Among 9 crystals that contain indium, we want the one that reaches a bulk modulus of 102 GPa, within 4 GPa. We compute the bulk modulus with PET-OMAD-S in UPET, one crystal after another. Earlier calculations tell us the mean nearest-neighbour distance of all the candidates. Let us write them down.

```
candidate      structure  mean nearest-neighbour distance (Å)
GaIn2AsN2           Imm2                               2.1642
Al2GaIn3N6          P31m                               1.9627
In3BAs2P2            R3m                               2.3556
GaIn3As3P            R3m                               2.5472
Ga5InSb2As4           Pm                               2.5021
AlGaIn4As6          P3m1                               2.5555
Sc2Al2GaInN6          C2                               2.0882
InAg3Au3Sn          P3m1                               2.9064
Al3Ga2InAs3P3         P1                               2.4058
```

We lean on a trend from earlier results. In crystals that contain indium, the ones with a larger mean nearest-neighbour distance mostly show a lower bulk modulus, and that tells us where to look.

We try Sc2Al2GaInN6 first and find 213 GPa. Too high. We move to a larger mean nearest-neighbour distance and take AlGaIn4As6, whose mean nearest-neighbour distance is 2.5555 Å. It gives 56 GPa. A straight line through the last two results aims at a mean nearest-neighbour distance near 2.4186 Å. So we run Al3Ga2InAs3P3, whose mean nearest-neighbour distance of 2.4058 Å is the closest left, and get 70 GPa. If we draw a straight line through the last two points, the target sits near a mean nearest-neighbour distance of 2.0636 Å. The closest remaining candidate is GaIn2AsN2, at 2.1642 Å, and it gives 101 GPa. This crystal meets 102 GPa, and we need to look no further.